Which of 11 crystals that contain aluminium has a band gap of 1.676 eV, within 0.200 eV? The band gap is calculated for one candidate at a time with PBEsol in CP2K 2026.2. The geometries were not optimised in these runs but taken from relaxations performed with r2SCAN. Each candidate is listed below together with its known mean atomic mass.

| candidate | structure | mean atomic mass (u) |
|---|---|---|
| Ti3Ta3Al2C4 | P3m1 | 65.7 |
| AlGaAsN | R3m | 46.4 |
| LaAlO3 | R3m | 42.8 |
| Al2SiO5 | Pnnm | 20.3 |
| Al4Ni5Cu | P4/mmm | 46.5 |
| AlAuSeS | I2_12_12_1 | 83.7 |
| Ti6AlSn | P-6m2 | 54.1 |
| Lu2NbAlO7 | Cm | 52.9 |
| SrTiAl2O6 | R32 | 28.5 |
| ScAlGa3InN6 | R3 | 40.0 |
| Al4CoNiRu2 | I4/mmm | 53.5 |

Earlier results for crystals that contain aluminium show that those with a higher mean atomic mass mostly have a smaller band gap. This relation guides the choice of the next candidate. Calculation begins with Al4Ni5Cu, which gives 0.000 eV. The value lies below the target. Moving to a lower mean atomic mass, the next choice is SrTiAl2O6 (mean atomic mass: 28.5 u), with the result 1.889 eV. Since the value exceeds the target, the next candidate has a higher mean atomic mass. This is ScAlGa3InN6 (40.0 u), which yields 1.713 eV. With this result inside the tolerance, the crystal is identified and the search stops.